Which of the 12 crystals of space group Cm reaches a volume per atom of 33.522 Å³, within 0.500 Å³? We answer this by calculating candidates one at a time with PBEsol+D3 in SIESTA 5.4.2.

To guide the choice, the table gives the mean atomic mass of every candidate, which we already have.

```
candidate	mean atomic mass (u)
Cd2SeS	84.0
Al6SbAs2P3	43.9
GaInAsP	72.6
Ga4InAs4P	72.4
Ga6PN5	43.3
Ga6SbAs2P3	65.2
Ga3AlAs4	67.0
Ga4SeS3	56.8
CdHg2Te3	149.4
Al2GaIn3N6	46.0
Al6PN5	21.9
In6PN5	65.8
```

We let earlier results guide the search. For crystals of space group Cm, those with a higher mean atomic mass have mostly shown a larger volume per atom.

For the first candidate, In6PN5, the result is 16.922 Å³.

Too low. We therefore moved to a higher mean atomic mass and took CdHg2Te3, with 149.4 u. It yields 33.709 Å³.

This is within the tolerance, so this crystal is the one sought.